### Biaxial strain in the (111) plane as a handle on the maximum zone-centre phonon frequency without LO shift of SiSn (zinc blende)

Here's the question: at which biaxial strain in the (111) plane does the maximum zone-centre phonon frequency without LO shift of SiSn (zinc blende) reach 347.19 cm⁻¹, to within 0.50 cm⁻¹? We answer it with r2SCAN calculations in VASP. Our options for the calculation are -0.75, 0, +0.75 and +1.5 %. Any answer has to be one of these.

Our first run is at 0 %, and it returns 348.97 cm⁻¹. The result is too high. To find out which way to go, we need a second point, taken at −0.75 %, and it comes out at 354.17 cm⁻¹.

The last step moved away from the target, so now we try +0.75 %, on the opposite side. It gives 347.02 cm⁻¹. Here the result is inside the tolerance, and the search is done after three runs.